Solution: picking one of the point defects in crystals that contain nickel with a set change in volume per atom

Problem: which of 13 point defects in crystals that contain nickel has a change in volume per atom of 1.20 %, within 0.20 %? The change in volume per atom is calculated with SCAN in VASP, one candidate at a time. For each candidate, earlier calculations provide the distance to the site's neighbours:

```
candidate    crystal structure                                           defect  mean distance to neighbours (Å)
Co3Ni4Pt                P4/mmm                                           25% Cu                             2.57
Nb4NiSi                 P4/mcc                       Pt-doped, cell of 24 atoms                             2.65
Ni                         fcc                       Ru-doped, cell of 27 atoms                             2.47
Ni3S4                    Fd-3m                                         16.7% Ga                             2.38
Al4Ni3Pt                P4/mmm                                         16.7% Ag                             2.57
MnFe2Ni6Pt3               Pmm2                                         16.7% Li                             2.59
NiPdGe                  P4/nmm                                           25% Fe                             2.80
AlNi                 CsCl type                                         12.5% Ga                             2.48
Ni2PtIrSi4                  Pm  12.5% Pd, −1% biaxial strain in the (100) plane                             2.61
Co2NiPt                   P3m1                                           25% Fe                             2.59
CoNi3Si8                 Pm-3m                                         12.5% Al                             2.36
Ni3S2                      R32   25% Cl, −3% biaxial strain in the (0001) plane                             2.32
NiRu                      R-3m                       Pt-doped, cell of 32 atoms                             2.61
```

For point defects in crystals that contain nickel, earlier results suggest that a larger distance to the site's neighbours mostly comes with a smaller change in volume per atom. The candidates are picked with this in mind.

1. The search begins with Ni3S2 with 25% Cl, which gives 1.70 %.
2. Too high. Next is CoNi3Si8 with 12.5% Al, chosen for its larger distance to the site's neighbours of 2.36 Å, and it gives 1.08 %.

This is the crystal that was looked for, so the search ends here.